# Looking for the pressure that gives SiC (wurtzite) the wanted minimum direct gap

We want the minimum direct gap of SiC (wurtzite) at 4.04 eV, within 0.01 eV, and need the pressure that gets us there. Method: LDA, program: Quantum ESPRESSO 7.5. The available settings are limited to 0, 5, 10, 15 and 20 GPa, and the answer must be sought among these.

Starting point 0 GPa, result 3.92 eV.

Since the first run already used an extreme setting and its value was too low, the search can only move one way. 10 GPa is next and gives 4.00 eV.

From a straight line through the two latest results, the target should be near 15.0 GPa. At 15 GPa, the closest option, the result is 4.04 eV.

That matches 4.04 eV within the tolerance. Search finished.